## Screening of crystals of space group Pbcn for a target effective electron mass

Among 9 crystals of space group Pbcn, a crystal with an effective electron mass of 0.210 mₑ, within 0.050 mₑ, was sought. The effective electron mass was calculated for one candidate at a time with PBEsol in VASP 6.6.1. Values of the band gap from earlier calculations are collected below for all candidates.

| candidate | band gap (eV) |
|---|---|
| Os2Si3 | 0.84 |
| Ga2O3 | 2.41 |
| SiO2 | 5.59 |
| LaSbO4 | 3.08 |
| TiO2 | 2.63 |
| Sc2O3 | 3.57 |
| HfO2 | 4.67 |
| GeO2 | 1.90 |
| WO3 | 1.37 |

For crystals of space group Pbcn, earlier results indicate that the effective electron mass tends to be larger when the band gap is larger. This was used to select the next candidate. The search starts with LaSbO4, which gives 0.548 mₑ. The result is too high. The next candidate, Ga2O3, has a smaller band gap (2.41 eV) and gives 0.209 mₑ. The result matches the target of 0.210 mₑ within the tolerance, so this is the crystal sought.